We want the biaxial strain in the (001) plane at which Zr2ZnAl2Ni (C2/m) has a density of 6.276 g/cm³, to within 0.010 g/cm³. The runs use PET-OMAD-S in UPET 0.3.1. The available settings are -3, -2, -1 and 0 %. There are no runs at any other setting.

The first run is at 0 % and gives 6.065 g/cm³. We know that stretching a crystal usually lowers its density. With the current value too low, that points to -1 %, and the run there gives 6.138 g/cm³. A linear estimate from the last two runs gives about -2.9 %. The closest available setting is -3 %, and it gives 6.279 g/cm³. That meets the target of 6.276 g/cm³ within the tolerance, which ends the search.